This brief looks for the biaxial strain in the (001) plane at which Zr3Hf2O10 (I4/mmm) has a density of 8.04 g/cm³, to within 0.02 g/cm³. The calculations use PET-OMAD-S and are run with UPET. For reference, the available settings are -1, 0, +1 and +2 %, and no others.

The search starts at +2 %, with a result of 7.90 g/cm³. The value so far is too low. Since stretching a crystal usually lowers its density, the next run moves to +1 %, which gives 8.04 g/cm³. The result meets the target within the tolerance, which ends the search after two runs.